**Finding the biaxial strain in the (11-20) plane at which Ge (P6_3/mmc) reaches a target density**

At which biaxial strain in the (11-20) plane does the density of Ge (P6_3/mmc) reach 5.051 g/cm³, within 0.020 g/cm³? Runs with LDA in SIESTA answer this. The choice is limited to 0, +1.5, +3 and +4.5 %, since calculations are possible at these settings and at no others.

The search begins at 0 %, with a result of 5.299 g/cm³. It is known that stretching a crystal usually lowers its density. Because the current value is too high, the next run used +1.5 % and obtained 5.176 g/cm³.

A straight line through the last two runs reaches the target at about +3.0 %. The nearest available setting, +3 %, gives 5.057 g/cm³. That result is within the tolerance, and the search stops after three runs.